We want the biaxial strain in the (001) plane at which MnFe2Ni3 (P2/m) has a maximum atomic spin moment of 3.279 μB, to within 0.006 μB. The runs below use PBE in SIESTA. Only the settings 0, +1, +2 and +3 % can be used here, so any value in between has to be judged from these runs.

Starting at 0 %, we obtain 3.189 μB. Starting from an extreme setting, the first result was too low. Settings on that side are exhausted by definition, so we move inward to +1 %. The result there is 3.237 μB. Fitting a straight line to the last two runs gives about +1.9 %. The nearest available setting, +2 %, yields 3.277 μB. This is acceptably close to the target of 3.279 μB, so the search is complete.